Target: a formation energy of -0.5840 eV/atom, within 0.0600 eV/atom, among 10 crystals of space group R-3m. Method: PBEsol in the unnamed plane-wave code, one candidate per run. The following values of volume per atom come from earlier calculations on the candidates.

| candidate | volume per atom (Å³) |
|---|---|
| Al2BiP | 20.47 |
| SnSb2Te2S2 | 26.17 |
| Zr5C2N3 | 12.19 |
| CuAuSn | 18.71 |
| HfTi3O8 | 9.50 |
| TiTaGe2 | 17.14 |
| In3Au2Sn | 23.64 |
| Hf2Nb3N5 | 10.87 |
| LiDy4MnCd2 | 24.38 |
| ZrSn3S8 | 23.15 |

The choice of candidates is guided by a trend seen in earlier results for crystals of space group R-3m: where the volume per atom is larger, the formation energy is mostly higher as well.

1. The first run is for CuAuSn and gives -0.0343 eV/atom.
2. The value is too high, so the search turns to a smaller volume per atom: TiTaGe2, at 17.14 Å³, gives -0.2731 eV/atom.
3. Because the last result exceeds the target, Zr5C2N3 is taken next for its smaller volume per atom of 12.19 Å³. Its result is -1.5687 eV/atom.

The search ends here without a match. From the results so far and the rule that guided the search, the wanted crystal should have a volume per atom between 12.19 Å³ and 17.14 Å³, but none of the untried candidates falls in that range. The closest result was that of TiTaGe2, with -0.2731 eV/atom.